Here is the search for a minimum direct gap of 3.0 eV, within 0.1 eV, among 10 crystals that contain calcium. Each candidate was calculated in turn with PBE+D3(BJ) in Quantum ESPRESSO. These calculations start from structures that had already been relaxed with PBEsol.

The table gives the mean atomic mass, known beforehand, for each candidate.

| candidate | structure | mean atomic mass (u) |
|---|---|---|
| Ca2Mg2OF6 | Pmmn | 24 |
| BaCa2S3 | P-3m1 | 52 |
| CaZnO2 | C2/m | 34 |
| Ca6SbPN2 | P4/mmm | 42 |
| CaF2 | fluorite | 26 |
| Ca3CdO4 | Cmmm | 37 |
| CaLi2GeO4 | I-42m | 24 |
| SrCaPI | Pmm2 | 71 |
| SrCa3O4 | R-3m | 34 |
| Ca2SbBr | P-6m2 | 70 |

For crystals that contain calcium, previous results suggest that the mean atomic mass and the minimum direct gap mostly move in opposite directions. Candidates with a higher mean atomic mass should therefore have a smaller minimum direct gap, and I chose on that basis.

First up was SrCa3O4, with a result of 3.8 eV. To bring the value down, I chose Ca6SbPN2, with a higher mean atomic mass of 42 u, and it gave 0.5 eV. The last two results, joined by a straight line, point to a mean atomic mass of about 36 u. Among those left, Ca3CdO4 is closest with 37 u. Its result was 3.0 eV. This one fits, and the search ended after three runs.